Setting the mean nearest-neighbour distance of InAlN2 (P3m1) by biaxial strain in the (10-10) plane

At which biaxial strain in the (10-10) plane does the mean nearest-neighbour distance of InAlN2 (P3m1) reach 1.9293 Å, within 0.0020 Å? PBEsol calculations in VASP answer this. Only the settings -3.6, -2.4, -1.2 and 0 % can be computed.

A first calculation at −3.6 % returns 1.9205 Å. The value so far is too low. Since stretching a crystal usually moves its atoms apart, the next run uses −2.4 %, which gives 1.9306 Å. That result meets the target of 1.9293 Å within the tolerance. The search stops after two runs. Interpolating between the runs places exactly 1.9293 Å at about −2.55 %.